### Strain along [001] under uniaxial stress needed for the target uniaxial stress of ZrTiMo2Si4 (Pmm2)

Using r2SCAN in GPAW, we search for the strain along [001] under uniaxial stress at which the uniaxial stress of ZrTiMo2Si4 (Pmm2) equals 2.4 GPa within 0.2 GPa. Runs are possible only at -2, -1, +1 and +2 %.

The first result, at +1 %, is 1.2 GPa. The value so far is too low. Since more stretching needs more tensile stress, the next run used +2 %, which gave 2.3 GPa. The target, 2.4 GPa, is met within tolerance. Search complete.